# A search of crystals that contain tungsten for a prescribed formation energy

The target is a formation energy of -0.379 eV/atom, with a tolerance of 0.040 eV/atom, and the candidates are 13 crystals that contain tungsten. Their formation energy is calculated individually with PET-OMAD-S in UPET 0.3.1.

The following table lists the candidates together with their volume per atom, taken from earlier calculations.

```
candidate         volume per atom (Å³)
Nb2WMoSi8 (Cmm2)                13.861
TaW3 (Cmmm)                     16.120
TiW3C2N2 (P3m1)                 10.117
CuW (P4/nmm)                    13.862
WC (Cmcm)                       11.164
VWGe2 (Pmm2)                    14.808
TiWC (P3m1)                     12.284
HfWN2 (Cm)                      10.841
TaWMo3As5 (P3m1)                16.017
TaWGe2 (R-3m)                   17.009
W4Si3Ge5 (Imm2)                 14.330
WB2 (P6_3/mmc)                   9.379
W4Si7Ge (Imm2)                  13.567
```

In earlier results for crystals that contain tungsten, the volume per atom and the formation energy mostly rise together, a larger volume per atom corresponding to a higher formation energy. This trend directs the search. For TaW3, the first candidate, the calculation gives -0.034 eV/atom. Being above the target, the result points to a crystal with a smaller volume per atom. For W4Si3Ge5, with 14.330 Å³, the calculation gives -0.168 eV/atom. The last two results, connected by a straight line, point to a volume per atom of about 11.511 Å³. The next candidate is therefore WC, whose volume per atom of 11.164 Å³ is closest. Its result is 0.341 eV/atom. Against the expected tendency, WC lies further from the target than the previous candidate. The volume per atom is thus not the only factor, and the search goes on. Since the value is too high, the search moves to a smaller volume per atom and takes WB2 (9.379 Å³), which yields -0.416 eV/atom. The crystal sought has thereby been found, after four runs in total.